Using PET-OMAD-S in UPET, we searched for the biaxial strain in the (110) plane at which the density of LaGa6Pd (P4/mmm) came to 7.494 g/cm³, within 0.008 g/cm³. We were able to run the calculations at -3.6, -2.4, -1.2 and 0 % and at no other settings.

I started at 0 %, which gave 7.384 g/cm³. At this point the value was too low. From physics, stretching a crystal usually lowers its density. Following this, -2.4 % was run next and gave 7.496 g/cm³. As this was close enough to 7.494 g/cm³, the search was finished.